To find which of 15 point defects in crystals that contain magnesium reached a substitution energy of 2.99 eV, within 0.20 eV, candidates were calculated singly with PET-OMat-S in UPET 0.3.1. For each candidate, the change in volume per atom was known from previous calculations. These values are collected in the following table.

| candidate | crystal structure | defect | change in volume (%) |
|---|---|---|---|
| Mg2ZrO4 | Imma | La-doped, cell of 28 atoms | 4.00 |
| MgZnTe2 | P3m1 | Cl-doped, cell of 36 atoms | -0.21 |
| Mg2GeO4 | spinel | Cd-doped, cell of 56 atoms | 1.72 |
| MgNi3C | Pm-3m | B-doped, cell of 35 atoms | 0.58 |
| MgAuPd6 | P4/mmm | Fe-doped, cell of 32 atoms | -0.30 |
| MgCdSn2O6 | R3 | Cu-doped, cell of 40 atoms | 0.16 |
| Mg2SiSnN4 | I-4 | Al-doped, cell of 32 atoms | -1.93 |
| MgSnO3 | R-3 | Sb-doped, cell of 40 atoms | 3.06 |
| Mg2Si | antifluorite | P-doped, cell of 24 atoms | -0.68 |
| MgCdSeS | Pmm2 | N-doped, cell of 32 atoms | -2.74 |
| MgSnN2 | P-6m2 | C-doped, cell of 32 atoms | 1.25 |
| Mg4InSb | R-3m | Ga-doped, cell of 24 atoms | -2.42 |
| MgCu3Se2S2 | P3m1 | Ag-doped, cell of 32 atoms | -0.16 |
| KMgF3 | cubic perovskite | Ag-doped, cell of 35 atoms | -0.74 |
| MgAl2O4 | R3m | Sn-doped, cell of 28 atoms | 5.11 |

For point defects in crystals that contain magnesium, earlier results suggested that a larger change in volume per atom usually meant a higher substitution energy, so the search followed that lead.

The first candidate was Al-doped Mg2SiSnN4, with a substitution energy of -1.75 eV.

Since the value was below the target, Sb-doped MgSnO3 was tried next, with a larger change in volume per atom of 3.06 %. The result was 5.06 eV.

The last two points, on a straight line, placed the target at a change in volume per atom of about 1.54 %. Among those left, Cd-doped Mg2GeO4 with 1.72 % came closest. Its result was 4.17 eV.

A straight line through the last two results put the target at a change in volume per atom of about -0.06 %. Of the remaining candidates, Ag-doped MgCu3Se2S2 came nearest, with -0.16 %, and it gave 2.95 eV.

This crystal met the target, and the search ended there.